Here the task is to find, among 15 films that contain indium, a crystal whose band gap is 1.097 eV, with a tolerance of 0.070 eV. Each candidate is calculated separately with PBEsol, running GPAW 26.7.0. The table below lists the mean nearest-neighbour distance of every candidate, taken from earlier calculations.

```
candidate,crystal structure,film,mean nearest-neighbour distance (Å)
In5Bi3P2(100),–,"12 Å, P at the surface",2.7996
Sc3InN4(100),I4/mmm,4.5 Å,2.1514
InBiTe2(11-20),R-3m,9.0 Å,2.9999
Al2GaInTe3Se(010),Immm,11.7 Å,2.7968
GaInAs2(010),Cm,10.4 Å,2.4996
AlInAs2(11-20),R3m,4.2 Å,2.4593
InAg3Sn2(100),–,"7 Å, Sn at the surface",2.8770
Li4Sc3In3Au2(110),–,"7 Å, Li at the surface",2.8156
In5Sb2As3(110),–,"11 Å, Sb at the surface",2.6393
AlGaInAs3(11-20),P3m1,4.1 Å,2.4438
Al5In2Cu7(110),–,"14 Å, In at the surface",2.5549
In4AsP3(010),Cm,6.3 Å,2.5332
GaInS3(010),Cc,10.0 Å,2.2865
LuIn3(111),Cu3Au type,5.2 Å,3.0115
InBAs2(11-20),R3m,7.6 Å,2.1915
```

Within films that contain indium, earlier results point to a trend: the mean nearest-neighbour distance and the band gap mostly move in opposite directions. I choose the next candidate with this in mind.

For AlInAs2(11-20), the first candidate, I find 1.668 eV.

Since the value lies above the target, I choose a crystal with a larger mean nearest-neighbour distance. This is In5Sb2As3(110) (2.6393 Å), which gives 0.401 eV.

A straight line through the last two results puts the target at a mean nearest-neighbour distance of about 2.5404 Å. Of the crystals left, In4AsP3(010) comes nearest, at 2.5332 Å, and it gives 1.139 eV.

The result lies within the tolerance of the target, which makes this the crystal I wanted.